### Searching crystals of space group P-6m2 for a target Debye temperature

One at a time, candidates from 15 crystals of space group P-6m2 are calculated with MACE-MPA-0 in MACE 0.3.16 until one shows a Debye temperature of 406.2 K, within 20.0 K.

Below, each candidate is listed with its mean atomic mass, which is already known.

```
candidate    mean atomic mass (u)
MnAlIn2O6                      41
TaNb5N6                        61
Mg2ZnCdAgAu                    89
PtRu5                         117
TaNbP2                         84
Al2InCuO4                      37
Y2GaInS6                       55
TiNbCo6                        62
Zn3Pt                          98
AlGaIn2S6                      52
Ni6WMo                         79
SiGe                           50
Y2Te2Se                       102
TiNbAlC                        45
TiMo3N4                        49
```

Among crystals of space group P-6m2, a higher mean atomic mass has mostly gone together with a lower Debye temperature in earlier results, and the choice of candidates follows this trend.

For Zn3Pt, the first candidate, the calculated Debye temperature is 243.6 K. To raise the value, a crystal with a lower mean atomic mass is needed. Ni6WMo, with 79 u, gives 413.9 K. With this result the search is complete after two runs, and this crystal is the one sought.